# Selection of crystals that contain titanium by density

The search looked for a density of 4.322 g/cm³, within 0.200 g/cm³, among 14 crystals that contain titanium. Each candidate was calculated in turn in MACE at the MACE-MPA-0+D3(BJ) level.

The following table gives the known mean atomic mass of each candidate.

<table>
<tr><th>candidate</th><th>structure</th><th>mean atomic mass (u)</th></tr>
<tr><td>PbTiO3</td><td>I4/mcm</td><td>60.61</td></tr>
<tr><td>SrTiO3</td><td>P6_3/mmc</td><td>36.70</td></tr>
<tr><td>Hf2TiSiO8</td><td>I-4m2</td><td>46.74</td></tr>
<tr><td>TiNiGe</td><td>half-Heusler</td><td>59.73</td></tr>
<tr><td>Mg4TiSiO8</td><td>F-43m</td><td>21.51</td></tr>
<tr><td>HfTiAl4O10</td><td>Amm2</td><td>30.89</td></tr>
<tr><td>Ba3ZrTi2O9</td><td>Cmmm</td><td>49.53</td></tr>
<tr><td>TiSO5</td><td>Pnma</td><td>22.85</td></tr>
<tr><td>HfTiGe2O8</td><td>P-1</td><td>41.63</td></tr>
<tr><td>Zr2TiSnO8</td><td>I-42m</td><td>39.75</td></tr>
<tr><td>ZrTiO4</td><td>P2_1</td><td>33.85</td></tr>
<tr><td>Li8TiO6</td><td>P6_3cm</td><td>13.29</td></tr>
<tr><td>ZrTiPb2O6</td><td>Pmm2</td><td>64.95</td></tr>
<tr><td>Sr2HfTiO6</td><td>P4mm</td><td>49.76</td></tr>
</table>

Among crystals that contain titanium, a higher mean atomic mass had mostly gone with a higher density in earlier results. The choice was guided by this.

For the first candidate, TiNiGe, the result was 6.794 g/cm³. The value lay above the target, so SrTiO3, with a lower mean atomic mass (36.70 u), followed. It gave 4.908 g/cm³. Drawing a straight line through the previous two results pointed to a mean atomic mass of about 29.54 u. Among those left, HfTiAl4O10 (30.89 u) was closest. Its result was 4.807 g/cm³. A candidate with a lower mean atomic mass was needed because the result was too high. TiSO5, with 22.85 u, gave 2.711 g/cm³. After four runs, the search ended without a match. The results so far and the rule that guided the search placed the mean atomic mass of the wanted crystal between 22.85 u and 30.89 u, but none of the untried candidates fell in that range. The closest result was that of HfTiAl4O10, at 4.807 g/cm³.